### Finding the strain along [010] under uniaxial stress that gives GaInO3 (Cm) a target minimum direct gap

Target: a minimum direct gap of 2.669 eV for GaInO3 (Cm), within 0.009 eV. Setting varied: strain along [010] under uniaxial stress. Each run is calculated with HSE03 in the unnamed code. A prior relaxation with PBE provided the crystal structures for these calculations. The set of permitted settings is limited to -3.6, -2.4, -1.2 and 0 %.

A first calculation at 0 % gives 2.554 eV. With the first run at an end of the range and its value too low, only one direction is left to explore. The workflow continues with −1.2 %: 2.592 eV. The linear estimate from the last two runs is about −3.6 %. The run at −3.6 %, the closest available setting, gives 2.689 eV. The results at −3.6 % and −1.2 % lie on either side of the target. A run at −2.4 %, in between, gives 2.644 eV. Between −3.6 % and −2.4 % the result passes the target of 2.669 eV, but both values stay outside the tolerance and no further setting is available. The best result is 2.689 eV, at −3.6 %. A straight line through the two results reaches the target at about −3.1 %.